Among 11 point defects in crystals that contain antimony, which one has a change in volume per atom of 6.2 % (within 0.2 %)? We compute candidates singly with PBEsol in VASP.

From earlier calculations we already know the distance to the site's neighbours of every candidate. The table collects these values.

| candidate | crystal structure | defect | mean distance to neighbours (Å) |
|---|---|---|---|
| GaSbP6 | R3m | Zn-doped, +2% biaxial strain in the (0001) plane, cell of 32 atoms | 2.73 |
| Al2SbAs | C222 | Sn-doped, cell of 24 atoms | 2.76 |
| In2SbAs | R3m | Ga-doped, cell of 28 atoms | 2.58 |
| GaInSb2 | P-4m2 | 12.5% Sn | 2.87 |
| In3SbAsP | Imm2 | Si-doped, cell of 30 atoms | 2.56 |
| Au5Sb | R32 | Sn-doped, cell of 24 atoms | 2.94 |
| Sb2Te3 | Immm | 8.33% Bi | 3.14 |
| Al3GaSb4 | R3m | Ge-doped, cell of 32 atoms | 2.48 |
| Mg4InSb | R-3m | Ge-doped, cell of 24 atoms | 2.84 |
| Ag3Sb | Pmmn | 8.33% Pb | 3.16 |
| TiCoSb | half-Heusler | Pb-doped, cell of 24 atoms | 2.58 |

Among point defects in crystals that contain antimony, a larger distance to the site's neighbours mostly goes with a larger change in volume per atom, according to earlier results. This guides our choice of candidates. The search begins with Zn-doped GaSbP6 and obtains -0.1 %. We need a larger distance to the site's neighbours and take Ag3Sb with 8.33% Pb, with 3.16 Å. It returns 6.2 %. This meets the target 6.2 %, so this crystal is the one we look for. The search ends after two runs.